Search over pressure for a target Drude plasma energy of TiH2 (I4/mmm)

This section records a search for the pressure at which the Drude plasma energy of TiH2 (I4/mmm) equals 3.261 eV to within 0.008 eV. All runs used PBE in VASP. Only the settings 0, 2.5, 5 and 7.5 GPa are open to calculation here.

My first run was at 0 GPa, and the result is 3.098 eV.
My first run used a setting at one end of the range, and its value came out too low. That leaves only the settings on one side, so I ran 5 GPa next. It gives 3.200 eV.
Drawing a straight line through the last two points puts the target at about 8.0 GPa. At 7.5 GPa, the closest available setting, the result is 3.266 eV.
The result meets the target of 3.261 eV within the tolerance, so the search ends after three runs.

The table below lists all runs described above, in the order in which I made them.

```
pressure (GPa),Drude plasma energy (eV)
0,3.098
5,3.200
7.5,3.266
```